Setting pressure so that WMoTe4 (P-6m2) has the wanted change in volume per atom

rev-vdW-DF2 calculations in Quantum ESPRESSO are used to find the pressure at which WMoTe4 (P-6m2) has a change in volume per atom of −6.85 %, to within 0.30 %. Calculations can be done at 1, 2, 3 and 4 GPa only.

Run 1 at 4 GPa yields −7.59 %. First run at an extreme setting: the value is too low. All remaining settings lie on one side of it. Next is 3 GPa, with a result of −6.16 %. Neither 3 GPa nor 4 GPa gives a result within the tolerance, although the target of −6.85 % lies between them and no setting lies between the two. The nearer result comes from 3 GPa: −6.16 %. Interpolating linearly gives roughly 3.5 GPa for the setting that would hit the target.